## Tuning the in-plane stress of MgS (rock salt) by biaxial strain in the (001) plane

At which biaxial strain in the (001) plane does the in-plane stress of MgS (rock salt) equal 3.879 GPa, within 0.500 GPa? The question is answered by PBE calculations in Quantum ESPRESSO. Results may be obtained at -3, -1.5, +1.5 and +3 %, but not at intermediate or other settings.

The search begins at -1.5 %, where the result is -2.583 GPa. At this stage the result was too low. It is known that more stretching needs more tensile stress. Accordingly, the search moved to +1.5 %, where the calculated value was 2.138 GPa. Drawing a straight line through the two latest results gives about +2.6 % for the target. The run is made at +3 %, the nearest available setting, and yields 3.821 GPa. The target of 3.879 GPa is reached at +3 %, with a value of 3.821 GPa. This completes the search after three runs.